Among 8 crystals with the rock-salt structure, we seek one with an effective electron mass of 0.334 mₑ within 0.008 mₑ. The calculations use LDA (VWN) as implemented in FLEUR MaX-R8.1, one candidate at a time. We used structures relaxed previously with PBEsol.

The table gives the band gap of the candidates, taken from earlier calculations.

| candidate | band gap (eV) |
|---|---|
| SrO | 3.15 |
| SrTe | 1.55 |
| KF | 5.90 |
| SrS | 2.23 |
| CsF | 5.20 |
| RbF | 5.40 |
| LiF | 8.99 |
| MgS | 2.59 |

In earlier results for crystals with the rock-salt structure, a larger band gap usually accompanies a larger effective electron mass. Candidates are chosen with this in mind.

The first candidate is SrO. Its effective electron mass comes out as 0.500 mₑ.

The value lies above the target, so we move to a smaller band gap. SrTe has 1.55 eV and gives 0.337 mₑ.

This lies within the tolerance, so this crystal is the one looked for.